The aim is to find, among 12 crystals that contain selenium, one with a shear modulus of 16 GPa, within 1 GPa. Candidates are calculated one by one with PET-MAD-S 1.6 in UPET 0.3.1.

Previously calculated volume per atom for each candidate:

| candidate | structure | volume per atom (Å³) |
|---|---|---|
| Ag3Bi2AsSe6 | P-3m1 | 23.729 |
| Mg4TeSe2S | P3m1 | 27.085 |
| Hg4Se3S | P3m1 | 28.878 |
| Sn8Pb2Te5Se5 | Cm | 30.840 |
| Hg4Te3Se | I-42m | 34.062 |
| Cd2HgTe2Se | P3m1 | 33.273 |
| Mg2Hg3Te4Se | Imm2 | 33.596 |
| CdSe | wurtzite | 28.839 |
| Mg3Zn4CdSe8 | P3m1 | 24.809 |
| MgZnSe2 | P-4m2 | 24.472 |
| Zn3CdTe2Se2 | P3m1 | 27.116 |
| LiAsSe2 | P4/mmm | 19.645 |

Earlier results for crystals that contain selenium show that those with a larger volume per atom mostly have a lower shear modulus. This guides the choice.

The search starts with Hg4Se3S, which gives 14 GPa. Since the value is below the target, a candidate with a smaller volume per atom follows: Zn3CdTe2Se2, at 27.116 Å³. Result: 21 GPa. Joining the last two results by a straight line, the target corresponds to a volume per atom near 28.375 Å³. Next is CdSe, at 28.839 Å³, giving 16 GPa. The target value 16 GPa is met by this crystal, and the search stops.